Screening crystals of space group Imm2 by shear modulus

Which of the 14 crystals of space group Imm2 has a shear modulus of 50.73 GPa, within 4.00 GPa, is found by calculating candidates in turn with PET-OMat-S in UPET. The table gives the volume per atom of the candidates, taken from earlier calculations.

```
candidate	volume per atom (Å³)
TaNbP2	16.050
TaVAsP	15.667
Al2GaAsN2	14.083
Ga2InAs3	25.658
NbVAsP	15.779
BaAl2In2	27.288
Ga2InAsP2	23.531
Zr3HfTiN5	11.586
TaNbAs2	17.750
Ga3Sb2P	26.655
LaCeAl2Si2	22.202
TaNbSb2	21.552
BeHg2Te3	31.424
Al3As2P	22.602
```

For crystals of space group Imm2, earlier results indicate that the shear modulus is mostly lower where the volume per atom is larger. The choice of candidates follows this trend.

Ga2InAs3 is calculated first and gives 30.99 GPa. Since the value is below the target, we move to a smaller volume per atom and take LaCeAl2Si2, whose volume per atom is 22.202 Å³. The result is 51.70 GPa. This crystal meets the target 50.73 GPa within the tolerance, so it is the one sought. The search ends after two runs.